Calculations with PET-MAD-S 1.6, run in UPET, were used to find the biaxial strain in the (0001) plane that brings the volume per atom of Si3Ge (R3m) to 22.21 Å³, allowing a deviation of 0.07 Å³. For this question the available runs cover 0, +1.5, +3 and +4.5 % only.

The opening run is made at 0 % and comes out at 20.75 Å³.

Given that stretching a crystal usually gives it more volume, a result that is too low calls for a move toward +3 %. The run there gives 21.72 Å³.

By a linear estimate from the last two runs, the target should lie near +4.5 %. Using the closest available setting, +4.5 %, gives 22.23 Å³.

With this the result falls inside the tolerance, so no further runs are needed.

The table that follows lists each of these runs in turn, in the order they were made.

```
strain (%),volume per atom (Å³)
0,20.75
3,21.72
4.5,22.23
```